A crystal with a chosen degree of spin polarisation near the Fermi level from among crystals of four elements

Which of 11 crystals of four elements has a degree of spin polarisation near the Fermi level of 43.23 %, within 2.00 %? Calculations with r2SCAN in the unnamed code answer this, one candidate at a time. As a starting point, the following table lists the mean nearest-neighbour distance for each candidate, as known from earlier calculations.

```
candidate           mean nearest-neighbour distance (Å)
Sr2CaRuO6 (I4/m)                                  2.079
La2TiFeO6 (Fm-3m)                                 2.110
CoNi4Pd2Pt (P4mm)                                 2.489
KCa2OsO6 (Fm-3m)                                  2.130
MnFeNi3Pd3 (Pmmm)                                 2.559
Sr2MgReO6 (Fm-3m)                                 2.097
Ca2LiRuO6 (I4/m)                                  1.991
TiAl2BiO6 (R32)                                   1.947
HfRuPb2O6 (P4/mmm)                                2.163
Ba2TiRuO6 (P4/mmm)                                2.145
Ta4Fe2IrOs (R-3m)                                 2.702
```

Earlier results for crystals of four elements show that those with a larger mean nearest-neighbour distance mostly have a lower degree of spin polarisation near the Fermi level. This guides the choice among the candidates.

We begin with Ta4Fe2IrOs, for which the calculation gives 37.42 %. Being too low, this points towards a smaller mean nearest-neighbour distance. The candidate MnFeNi3Pd3, with a mean nearest-neighbour distance of 2.559 Å, gives 43.36 %. This meets the target 43.23 % within the tolerance, and the search among the crystals concludes after two runs.